This search looks for the biaxial strain in the (0001) plane at which the in-plane stress of Bi2Te3 (R-3m) comes to -0.73 GPa, within 0.10 GPa, using PBE+D3(BJ) in VASP 6.6.1. For this question, the workflow performs runs at -1.5, -0.75, +0.75 and +1.5 % and at no intermediate setting.

The first run, at -1.5 %, gives -0.99 GPa.

Because more stretching needs more tensile stress, a result that is too low points to -0.75 % as the next setting. That run gives -0.48 GPa.

Between -1.5 % and -0.75 % there is no further setting, and the target of -0.73 GPa sits between their results. Neither is within the tolerance. The search reports -0.75 % as the closest, at -0.48 GPa, and estimates by a straight line that the target lies near -1.12 %.